Runs with PBE in VASP were used to locate the share of N replaced by C at which the volume per atom of TaNbN2 (Pmm2) equals 10.94 Å³ to within 0.03 Å³. Runs are restricted to the following settings: 0, 25, 50, 75 and 100 %.

The first run is at 75 % and gives 11.44 Å³. That is too high, and one run does not show which way to go, so the second run is at 25 %. It gives 11.08 Å³. Drawing a straight line through the last two results gives roughly 6 %. The next run is at 0 %, the nearest available setting, and gives 10.94 Å³. The value is acceptably close to 10.94 Å³, so no further runs are needed.